I looked for the share of Ag replaced by Au at which InAg3 (P-6m2) has a lattice parameter c of 9.478 Å, allowing 0.002 Å either way, and used PBE in Quantum ESPRESSO for every run. The settings are limited to 0, 3.7, 8.33 and 16.67 %, so any run has to use one of them.

My first run was at 0 %. It gave 9.487 Å. My first run used a setting at one end of the available range, and its value was already too high. That left only the settings on one side, so I ran 3.7 % next, which gave 9.478 Å. Since this lies within the tolerance, no further runs were needed. The search took two runs in total.